I want the thickness of a hydrogen-capped film with (110) faces at which SiSn (zinc blende) has a minimum direct gap of 1.63 eV, to within 0.05 eV. The runs are HSE06@PBE calculations in GPAW. Before these calculations I had relaxed all crystal structures with PBE. The settings available to me are 4.3, 6.4, 8.6 and 10.7 Å, and no others.

I start at 8.6 Å, which gives 1.78 eV. That is too high, and one run does not tell me which way to move, so I try 10.7 Å next. It gives 1.63 eV. This is close enough to 1.63 eV, and the search ends.